We want the share of Ga replaced by B at which GaP (zinc blende) has a density of 2.96 g/cm³, to within 0.06 g/cm³. To find it we run PET-MAD-S 1.6 in UPET at several settings. The setup allows runs at 0, 25, 50, 75 and 100 % and at nothing in between.

We start at 50 % and get 3.79 g/cm³.
Too high, but one point says nothing about the direction. A second run at 25 % gives 4.02 g/cm³.
We moved in the wrong direction. The next run is at 100 %, on the other side, and gives 2.96 g/cm³.
The result lies within the tolerance, and we stop the search at this point.